## The bulk modulus of crystals that contain sulfur and the search for a prescribed value

It is asked which of 9 crystals that contain sulfur has a bulk modulus of 52.53 GPa, within 1.00 GPa. The bulk modulus is calculated with PET-OMat-S+D3(BJ) in UPET for one candidate at a time. The table below lists the volume per atom of the candidates, as obtained in earlier calculations.

```
candidate           volume per atom (Å³)
ZnHg2SeS2 (P3m1)                    24.8
Sr2Al3InS8 (Pm)                     23.5
Mo4Te2Se3S3 (P3m1)                  19.8
Hg4TeS3 (P-43m)                     28.2
In6Te2Se3S (Cm)                     30.9
Ga8TeSe6S (Cm)                      24.8
Bi4Sb4TeSe5S6 (Pm)                  26.5
Mo2TeSe2S (Pm)                      20.3
ZnCd3S4 (Pmm2)                      23.6
```

In earlier results for crystals that contain sulfur, the bulk modulus mostly falls as the volume per atom rises, a larger volume per atom going with a lower bulk modulus. This trend guides the selection. For the first candidate, Bi4Sb4TeSe5S6, the calculation gives 32.45 GPa. This result is too low, so a crystal with a smaller volume per atom is taken next: Mo2TeSe2S, with a volume per atom of 20.3 Å³. It gives 57.34 GPa. A crystal with a larger volume per atom is needed because the last value is too high. The choice falls on Sr2Al3InS8 (volume per atom 23.5 Å³), which gives 39.63 GPa. The search closes without a crystal being identified. From the values computed so far and from the guiding rule, a volume per atom between 20.3 Å³ and 23.5 Å³ is indicated for the sought crystal. No candidate that remains untried lies within this range. The nearest value, 57.34 GPa, was found for Mo2TeSe2S.